**Identifying a crystal with a given formation energy among crystals that contain indium**

To determine which of 15 crystals that contain indium has a formation energy of -2.219 eV/atom (tolerance 0.070 eV/atom), successive RPA@r2SCAN calculations were performed in VASP 6.6.1, one candidate at a time. Structural relaxation had been performed separately, using r2SCAN, before the properties were calculated.

The following table gives the known mean atomic mass of each candidate.

| candidate | structure | mean atomic mass (u) |
|---|---|---|
| InSb | C2/m | 118.29 |
| InSn | NiAs type | 116.76 |
| GaInP2 | P3m1 | 61.62 |
| Ga7In | I4/mmm | 75.36 |
| HfIn3N4 | Pm-3m | 72.37 |
| In2Ir | P4/mmm | 140.62 |
| HfInN2 | P4/mmm | 80.33 |
| AlInBAs3 | Cm | 62.90 |
| ScIn3N4 | P-43m | 55.68 |
| GaIn3Cd2O8 | R-3m | 54.79 |
| In2SeS | P4/mmm | 85.17 |
| InCuSi2O6 | R3 | 33.05 |
| HfInN2 | P4/nmm | 80.33 |
| InAs | rock salt | 94.87 |
| AlInAsP | R3m | 61.92 |

In previous work on crystals that contain indium, crystals with a higher mean atomic mass were found for the most part to have a higher formation energy. This observation informed the order in which candidates were examined.

The initial candidate was InSn, whose formation energy came out at 0.145 eV/atom. With the result above the target, the search moved to InCuSi2O6, whose mean atomic mass is lower at 33.05 u, and obtained -2.224 eV/atom. This crystal thus satisfies the target of -2.219 eV/atom and concludes the search.